# Tuning the volume per atom of GeS (R3m) by biaxial strain in the (0001) plane

Target: volume per atom of 18.86 Å³ for GeS (R3m), within 0.03 Å³. Setting to vary: biaxial strain in the (0001) plane. Calculations with PBEsol in VASP. We can compute at -4.5, -3, -1.5 and 0 % and at no other settings.

Initial setting -4.5 %. Got 18.69 Å³. So far the value is too low. We know that stretching a crystal usually gives it more volume. That points to -1.5 %, which gives 19.07 Å³. From a straight line through the last two results: about -3.2 %. Nearest setting, -3 %, gives 18.85 Å³. That is within the tolerance. We stop here.